Among 10 crystals of space group I-42m, which one has a formation energy equal to -3.0225 eV/atom, to within 0.1000 eV/atom? We answer this by calculating the formation energy of candidates in turn, using PBE in VASP.

Earlier calculations have provided the volume per atom for every candidate. These are collected in the following table.

```
candidate   volume per atom (Å³)
Zr2InAgO6                  13.23
Zr3HfSe8                   24.39
Zr2HfTiS8                  20.51
YAl2BiO6                   10.67
Cu3AsSe4                   22.24
Li3PS4                     19.81
NaScZr2O6                  12.84
HfTi3O8                    10.45
Ca3Fe4Ge4                  18.43
CaZrAl2Se6                 22.79
```

We are guided by earlier results for crystals of space group I-42m: within this group, a larger volume per atom mostly goes with a higher formation energy.

1. Take Zr2HfTiS8 first. Its calculated formation energy is -1.2580 eV/atom.
2. To bring the value down, we move to NaScZr2O6, whose volume per atom of 12.84 Å³ is smaller. Its result is -3.0441 eV/atom.

So this is the crystal we were seeking, and no further candidates need be examined.